The question was which of 11 crystals of space group F-43m has a longitudinal speed of sound of 4.839 km/s, within 0.100 km/s. The longitudinal speed of sound was calculated with MACE-MPA-0 in MACE 0.3.16, for one candidate at a time.

Earlier calculations have already provided the mean nearest-neighbour distance of every candidate. These values are listed here:

| candidate | mean nearest-neighbour distance (Å) |
|---|---|
| Si8Ge7C | 2.2776 |
| TiNi4SiO8 | 1.8460 |
| AlFeNiRu | 2.5539 |
| CsKSnCl6 | 2.7486 |
| MnAlFeAu | 2.6336 |
| MgAl4CuO8 | 1.9380 |
| Cr2AlCo | 2.4912 |
| MnAlNiSi | 2.4587 |
| ZnCr4FeS8 | 2.3480 |
| YTaMo4 | 2.8389 |
| MnCoIrGe | 2.5790 |

For crystals of space group F-43m, a larger mean nearest-neighbour distance has been found in earlier results to go mostly with a lower longitudinal speed of sound. The choice was guided by this.

First, MgAl4CuO8 was calculated, with a result of 8.656 km/s. Too high a result was obtained, and the next candidate, MnCoIrGe, was picked for its larger mean nearest-neighbour distance of 2.5790 Å. Its result is 4.883 km/s. This lies within the tolerance, and the search was stopped after two runs, with this crystal as the result.